Let me now determine at which biaxial strain in the (001) plane the strain normal to the plane of Si2GeSn (P-4m2) equals 1.04 % to within 0.20 %. I calculate it with PET-MAD-S 1.6, running UPET. The runs I have available cover -2, -1, +1 and +2 % and nothing in between.

I begin at +1 %, which gives -0.98 %.

The value so far is too low. Since a crystal that is stretched in a plane usually gets thinner across it, I move to -2 %, which gives 1.86 %.

The linear estimate from the last two runs is about -1.1 %. The nearest setting I can use is -1 %, and there I obtain 0.94 %.

This is close enough to the target of 1.04 %, and the search ends after three runs.